This entry follows a search through 10 films with (111) faces that contain tin for a work function of 3.88 eV, within 0.09 eV. Each candidate is calculated in turn with PBE, using GPAW 26.7.0.

The mean nearest-neighbour distance of every candidate is already known from earlier calculations:

| candidate | crystal structure | film | mean nearest-neighbour distance (Å) |
|---|---|---|---|
| AuSnBi(111) | – | 8 Å, Sn at the surface | 3.03 |
| Mg4In2Sn3(111) | – | 12 Å, In at the surface | 2.97 |
| Sn3Cl(111) | – | 12 Å, H-capped, Cl at the surface | 2.61 |
| La2CeSn9(111) | – | 8 Å, La at the surface | 3.30 |
| Sn3Br(111) | – | 12 Å, H-capped, Br at the surface | 2.69 |
| Mg4Hg2Sn3(111) | – | 12 Å, Hg at the surface | 2.88 |
| AgSn2(111) | fluorite | 7.9 Å | 2.89 |
| Pd3Sn(111) | Cu3Au type | 4.7 Å | 2.80 |
| Sn3F(111) | – | 12 Å, H-capped, F at the surface | 2.40 |
| PtSn2(111) | fluorite | 3.8 Å | 2.81 |

The choice is guided by earlier results for films with (111) faces that contain tin, where the work function is mostly smaller when the mean nearest-neighbour distance is larger.

A first calculation for AgSn2(111) gives a work function of 4.04 eV. Since that is too high, we pick AuSnBi(111), whose mean nearest-neighbour distance is larger at 3.03 Å. Its result is 4.01 eV. That is too high, so next comes a crystal with a larger mean nearest-neighbour distance: La2CeSn9(111), at 3.30 Å. It gives 3.77 eV. This search comes up empty. The results from three runs and the selection rule put the wanted mean nearest-neighbour distance between 3.03 Å and 3.30 Å, and no remaining candidate has a value in that span. For reference, the closest was La2CeSn9(111) at 3.77 eV.